Using revPBE+D3(BJ) in PySCF 2.15.1, we look for the biaxial strain in its plane that brings the effective hole mass of Bi5SbTe8Se (single layer) to 0.682 mₑ, within 0.005 mₑ. Before these calculations, we relax the crystal structures with r2SCAN. We treat the settings as a discrete list: -2, -1, 0, +1 and +2 %. A run at any value outside this list is not possible.

A first calculation at 0 % gives 0.664 mₑ.

The value lies below the target. A single run gives no direction, so we add a second run at +2 %, which gives 0.725 mₑ.

If we draw a straight line through the last two results, it hits the target near +0.6 %. At +1 %, the nearest setting, we obtain 0.682 mₑ.

This is within the tolerance, so the search stops here.

The table below lists every run described above, in the order in which we made them.

| strain (%) | hole mass (mₑ) |
|---|---|
| 0 | 0.664 |
| 2 | 0.725 |
| 1 | 0.682 |